This search looks for the biaxial strain in the (0001) plane at which the density of Ge3Sn (P-3m1) comes to 5.598 g/cm³, within 0.010 g/cm³. Each run uses PBEsol in VASP. Only the values -1.6, -0.8, 0, +0.8 and +1.6 % can be sampled in the calculations.

A first run at +0.8 % yields 5.383 g/cm³. The last value was too low. It is known that stretching a crystal usually lowers its density. This points to 0 % as the next setting. The run gave 5.452 g/cm³.

A linear estimate from the last two runs puts the target near -1.69 %. The closest setting is -1.6 %. It gives 5.596 g/cm³. This meets the target of 5.598 g/cm³ within the tolerance. The search ends.